The aim of this search is to identify, among 8 crystals of space group P4/mmm, one whose static permittivity equals 9.4 to within 0.5. Each candidate was calculated individually with Quantum ESPRESSO 7.5 at the PBE level. The table below gives the band gap of each candidate, taken from earlier calculations.

| candidate | band gap (eV) |
|---|---|
| Cs2HBr | 2.87 |
| Mg3ZnO4 | 2.49 |
| LuBi2ClO4 | 1.50 |
| K2IBr | 3.12 |
| BaSrF4 | 6.45 |
| BaSrCl4 | 5.12 |
| Cs2BrCl | 4.48 |
| SrCaF4 | 6.80 |

The choice of the next candidate draws on earlier results for crystals of space group P4/mmm, in which a larger band gap was mostly accompanied by a lower static permittivity.

1. The calculation for Mg3ZnO4, the first candidate, gives 14.3.
2. As the result exceeds the target, we turned to Cs2BrCl, whose band gap is larger (4.48 eV). The calculated value is 10.2.
3. The last two results, connected by a straight line, point to a band gap of around 4.87 eV. Of those remaining, BaSrCl4 lies nearest at 5.12 eV and yields 8.7.

The search ended without success. Judging from the values already computed and from the rule by which candidates were chosen, a suitable crystal would have its band gap in the range 4.48 eV to 5.12 eV. No remaining candidate meets this condition. Of those calculated, BaSrCl4 came closest, at 8.7.